Goal: find, among 12 crystals that contain iron, a crystal whose longitudinal speed of sound is 4.71 km/s within 0.06 km/s. Calculations use SevenNet-0 in SevenNet, one candidate at a time. Below, each candidate with its mean atomic mass, which is known beforehand.

```
candidate    structure  mean atomic mass (u)
Mn2FeIr        Heusler                 89.49
AlFeCo2        Heusler                 50.17
Fe2NiCu           R-3m                 58.48
ScFeAu2O4         C2/m                 69.84
Fe2Ni5Rh          Pmmm                 63.51
InFeO3             R-3                 43.73
GaFeCo2        Heusler                 60.86
Fe2Ni2Pt3Rh       Cmmm                114.65
MnFe6             C2/m                 55.72
InFeCo2        Heusler                 72.13
Li4FeF7          F-43m                 18.05
FePI            Pmn2_1                 71.24
```

For crystals that contain iron, past results show a higher mean atomic mass usually together with a lower longitudinal speed of sound. Candidates are picked accordingly.

The search starts with Fe2Ni5Rh, whose longitudinal speed of sound comes out at 5.22 km/s.

Above target, so the next pick is InFeCo2, whose mean atomic mass, 72.13 u, is higher. Result: 5.31 km/s.

InFeCo2 moves the value away from the target, contrary to the rule of thumb. The mean atomic mass alone does not decide the outcome, so the search continues. With the value too high, Mn2FeIr comes next for its higher mean atomic mass of 89.49 u, and it gives 4.69 km/s.

This is the crystal we were looking for, so the search stops here.